**Search over biaxial strain in the (110) plane for a given strain normal to the plane in SiGe (zinc blende)**

This section looks for the biaxial strain in the (110) plane at which the strain normal to the plane of SiGe (zinc blende) is −0.395 %, within 0.080 %. All runs use PBEsol in GPAW. Calculations can be carried out only at the following settings: -1.6, -0.8, +0.8 and +1.6 %.

At +1.6 %, the first run gives −0.722 %. Physically, a crystal that is stretched in a plane usually gets thinner across it. The value so far being too low, the next run uses +0.8 % and produces −0.379 %. This meets the target of −0.395 % within the tolerance, and no further runs are needed after two runs. For exactly −0.395 %, interpolation between runs gives about +0.837 %.